### Adjusting the thickness of a film with (11-20) faces to reach a required electron affinity of MgO (wurtzite)

An electron affinity of 2.552 eV, within 0.005 eV, is targeted for MgO (wurtzite) by varying the thickness of a film with (11-20) faces. All runs were made in VASP 6.6.1 with PBEsol. It should be kept in mind that calculations are possible at 6.6, 9.9, 13.2 and 16.5 Å and at no other settings.

At 9.9 Å, a value of 2.578 eV is obtained.

This is too high, and from one run the direction to go is not known, so a second run is made at 16.5 Å. It gives 2.536 eV.

The target lies between the results at 9.9 Å and 16.5 Å, so 13.2 Å is tried next. It gives 2.554 eV.

The target of 2.552 eV is thus met within tolerance, and the search stops here.